Tuning the minimum direct gap of W3Se2S4 (single layer) by strain along a shortest lattice vector under uniaxial stress

I now ask what strain along a shortest lattice vector under uniaxial stress brings the minimum direct gap of W3Se2S4 (single layer) to 2.04 eV, allowing a tolerance of 0.02 eV. To find out, I carried out a series of PBEsol calculations in GPAW. Calculations are available only at the following settings: -3, -1.5, 0, +1.5 and +3 %.

A first calculation at 0 % yields 1.86 eV. The value is below the target, and a single run does not show which way to go. A second calculation at +3 % gives 1.69 eV.

From the last two runs, a linear estimate puts the target at roughly −3.2 %. At −3 %, the nearest available setting, the result is 2.04 eV. The result falls within the tolerance, and three runs were enough to reach it.